A target band gap among crystals that contain lead

The search covers 8 crystals that contain lead. The target is a band gap of 2.455 eV with a tolerance of 0.100 eV, and each candidate is calculated singly with optB88-vdW in VASP 6.6.1. The crystal structures were relaxed beforehand with PBEsol. The table below lists the candidates together with their mean atomic mass, which is already known.

```
candidate	mean atomic mass (u)
SrZrSnPbO6 (P4/mmm)	60.1
SrCaPb2O6 (P4/mmm)	63.8
MnCo3Si3Pb (R3)	65.4
TaMnSi2Pb2 (C2/m)	117.7
ZrSnPb2O6 (I4/m)	72.0
BaPb3S4O12 (Pm)	54.0
BaZr2PbO6 (P4/mmm)	62.3
Cd2SnPb5Te6Se2 (Fmmm)	143.9
```

In crystals that contain lead, the band gap and the mean atomic mass have mostly varied in opposite directions in earlier results. The search relies on this tendency when choosing candidates.

1. The first candidate is Cd2SnPb5Te6Se2. Its band gap comes out as 0.000 eV.
2. The result is below the target. Moving to a lower mean atomic mass leads to ZrSnPb2O6, whose mean atomic mass is 72.0 u. The calculation gives 2.413 eV.

With this result the sought crystal is found. The search is complete.